### Finding the pressure that gives GaBAs2 (R3m) the volume per atom I want

The question is at which pressure the volume per atom of GaBAs2 (R3m) reaches 17.69 Å³, within 0.10 Å³, and PBE calculations in GPAW are used to find it. We can run the calculation at 0, 3, 6 and 12 GPa and at no other setting.

A first calculation at 0 GPa comes out at 18.80 Å³. Because pressure lowers the volume per atom, a result that is too high points toward 3 GPa. Running that setting gives 18.18 Å³. From a straight line through the last two runs, the target should be met at around 5.4 GPa. The closest setting is 6 GPa, and it gives 17.65 Å³. That is within the tolerance of the target, so the search stops here.